The question addressed is which of 8 crystals of space group Imm2 has an estimated Vickers hardness of 5.0 GPa, within 0.1 GPa. The estimated Vickers hardness is calculated one candidate at a time with PET-OMAD-S+D3(BJ) in UPET.

Earlier calculations provide the volume per atom of every candidate, as shown below.

| candidate | volume per atom (Å³) |
|---|---|
| Ga3SbAsP | 22.83 |
| Al3SbAsP | 23.23 |
| Al3In2As5 | 24.11 |
| Al6GaAs6P | 21.87 |
| Ga2In3AsP4 | 23.05 |
| Ga2In3As5 | 25.11 |
| In3SbAsP | 28.30 |
| In3AsP2 | 25.54 |

Among crystals of space group Imm2, a larger volume per atom has mostly been found together with a lower estimated Vickers hardness in earlier results. The choice of the next candidate is guided by this.

1. A first calculation was made for Al6GaAs6P, giving 5.6 GPa.
2. That is too high, so the next candidate should have a larger volume per atom: Al3SbAsP, with a volume per atom of 23.23 Å³. It gives 5.0 GPa.

Since this crystal meets the target, it is taken as the result of the search, which required two runs.